### Screening crystals that contain gallium for a target minimum direct gap

Among 11 crystals that contain gallium, one with a minimum direct gap of 1.139 eV (tolerance 0.100 eV) is sought. Candidates are calculated one after the other with LDA in CP2K. Structural relaxation had been done separately, with r2SCAN, prior to the calculations reported here. To guide the choice, the table below gives the known mean atomic mass of every candidate.

| candidate | mean atomic mass (u) |
|---|---|
| GaAlSb2 (Cm) | 85.1 |
| Al2Ga3Sb5 (Imm2) | 87.2 |
| AlGa2In2P5 (I-4m2) | 55.1 |
| Al2Ga4As3P3 (P3m1) | 54.2 |
| Ga5B2N7 (R3m) | 33.4 |
| Ga2In3P5 (Imm2) | 63.9 |
| Zn2AlGa3O8 (R-3m) | 35.4 |
| Sc2Ga2InN5 (R3m) | 41.4 |
| Sc6AlGaN8 (C2) | 29.9 |
| Al2GaInSbAs3 (Cm) | 73.1 |
| YScGa2O6 (P-3m1) | 36.9 |

Among crystals that contain gallium, a higher mean atomic mass has mostly gone together with a smaller minimum direct gap in earlier results. The search uses this as a guide.

The search begins with YScGa2O6. Its calculated minimum direct gap is 2.865 eV.

The result lies above the target. We therefore move to a higher mean atomic mass and calculate Al2GaInSbAs3 (73.1 u), which yields 0.397 eV.

Following a straight line through the last two results, the target should lie near a mean atomic mass of 62.2 u. The closest remaining candidate, Ga2In3P5 at 63.9 u, gives 0.605 eV.

From a linear estimate through the last two results, the target lies near a mean atomic mass of 40.3 u. The closest remaining candidate is Sc2Ga2InN5, at 41.4 u, which gives 1.116 eV.

This crystal therefore meets the requirement, which completes the search.